A crystal with a defect formation energy of 1.99 eV within 0.09 eV is sought among 9 point defects in crystals that contain arsenic. The calculations, performed one candidate at a time, employ MACE-MPA-0+D3(BJ) in MACE 0.3.16. The following table gives the outward shift of the neighbours of the candidates, taken from previous calculations.

```
candidate     crystal structure                                                       defect  mean outward shift of neighbours (Å)
Al4SbAs3                   P3m1                   Al vacancy (site 1 of 4), cell of 31 atoms                                -0.209
Mg6BiSbAs2                   C2            Sb-on-As antisite (site 1 of 2), cell of 30 atoms                                 0.112
ZnGeAs2                   I-42d                                 Ge vacancy, cell of 31 atoms                                -0.414
Al3Ga4As7                    C2                   Ga vacancy (site 1 of 2), cell of 27 atoms                                -0.290
Al4Ga2As5P                   Cm            As-on-Al antisite (site 4 of 4), cell of 36 atoms                                 0.048
Ga3In3Sb2As4                 Cm  In-on-Ga antisite (next to 3 As and 1 Sb), cell of 24 atoms                                 0.119
Ga5Sb2As2P                  R3m            As-on-Ga antisite (site 3 of 5), cell of 30 atoms                                 0.070
Al5AsP4                     R3m             P-on-Al antisite (site 2 of 5), cell of 70 atoms                                -0.073
Al3Ga2InAs6                  Pm                   As vacancy (site 5 of 6), cell of 23 atoms                                -0.413
```

As earlier results for point defects in crystals that contain arsenic show, candidates whose outward shift of the neighbours is larger usually have a defect formation energy that is lower. The search is steered by this trend.

1. The initial candidate, the Ge vacancy in ZnGeAs2, returns a defect formation energy of 2.32 eV.
2. With the result too high, the Ga vacancy in Al3Ga4As7 is selected for its larger outward shift of the neighbours (-0.290 Å). Its calculated value is 2.89 eV.
3. The result for the Ga vacancy in Al3Ga4As7 moved away from the target, contrary to the rule of thumb, indicating that the outward shift of the neighbours is not the only factor. The search continues. With the result too high, the P-on-Al antisite in Al5AsP4 is selected for its larger outward shift of the neighbours (-0.073 Å). Its calculated value is 1.96 eV.

This identifies the crystal sought, and no further candidates need to be examined.